Finding a crystal with a given bulk modulus among crystals that contain scandium

The question is which of 15 crystals that contain scandium has a bulk modulus of 183 GPa within 6 GPa. To answer it, we calculate the bulk modulus with PET-OMAD-S in UPET, taking the candidates one by one. The following table summarises the formation energy for all candidates, as obtained in earlier calculations.

| candidate | formation energy (eV/atom) |
|---|---|
| Y2ScGaN4 (R3m) | -1.432 |
| Sc2BiSbS4 (C2) | -1.250 |
| YSc3P4 (R-3m) | -1.572 |
| Y2Sc2GaN5 (I4/mmm) | -1.541 |
| Y2ScAlN4 (Cmmm) | -1.555 |
| ScTi3N4 (Pm-3m) | -1.985 |
| Sc6Al3GaN10 (Amm2) | -1.571 |
| YSc2InN4 (I-4m2) | -1.414 |
| Sc2InN3 (P-3m1) | -1.320 |
| ScH2 (fluorite) | -0.766 |
| ScHfRu2 (P4/mmm) | -0.692 |
| CsLuScAsC (P4mm) | -0.382 |
| Sc3GaN4 (Pm-3m) | -1.559 |
| Li2ScAg2 (C2/m) | -0.141 |
| ScTi7 (P-6m2) | 0.040 |

For crystals that contain scandium, earlier results suggest that the formation energy and the bulk modulus tend to move in opposite directions: a higher formation energy mostly comes with a lower bulk modulus. This helps us choose among the candidates.

1. Beginning with ScH2, we find a bulk modulus of 96 GPa.
2. To raise the result, a candidate with a lower formation energy is selected: Sc6Al3GaN10 (-1.571 eV/atom), giving 211 GPa.
3. If we draw a straight line through the last two results, the target falls at a formation energy of roughly -1.375 eV/atom. The closest remaining candidate is YSc2InN4, at -1.414 eV/atom, which yields 180 GPa.

This crystal thus meets the target of 183 GPa within the tolerance, and the search is complete after three runs.